Using PBEsol in SIESTA, I searched for the biaxial strain in the (001) plane that gives Mg4Te3Se (Cm) a mean nearest-neighbour distance of 2.6842 Å, within 0.0010 Å. My calculations cover -1.5, 0, +1.5 and +3 % and nothing else.

Starting at 0 %, I get 2.6946 Å. The last result was too high. Since stretching a crystal usually moves its atoms apart, the target lies toward −1.5 %, and that run gave 2.6842 Å. With 2.6842 Å at −1.5 %, the search ends after two runs.